Selecting from crystals of four elements by band gap

There are 10 candidates, all of them crystals of four elements. We want one with a band gap of 3.7 eV, accurate to 0.1 eV. The calculations use PBE, run in SIESTA 5.4.2. The crystal structures were relaxed beforehand with r2SCAN.

The table below gives the known mean atomic mass of every candidate.

| candidate | mean atomic mass (u) |
|---|---|
| W3MoSi7Ge (Amm2) | 76 |
| SrSc2TiO6 (R32) | 32 |
| HfGeSO2 (P4/mmm) | 63 |
| SiGeSn4As8 (Pm) | 84 |
| Ga5InSb5As (Cm) | 96 |
| Mg2SiSnO6 (R3) | 29 |
| YGa2BN4 (P3m1) | 37 |
| LaHfNO2 (Pmma) | 73 |
| MgGe2SnAs4 (Cm) | 73 |
| Sc2Al2InN5 (C2/m) | 33 |

Among crystals of four elements, a higher mean atomic mass mostly goes with a smaller band gap. This is known from earlier results. It helps us choose the next candidate.

We start with YGa2BN4. The calculation gives 1.8 eV. This is too low. So we choose a crystal with a lower mean atomic mass: Mg2SiSnO6, with 29 u. It gives 3.7 eV. The value matches the target within the tolerance. This crystal is the one sought, found after two runs.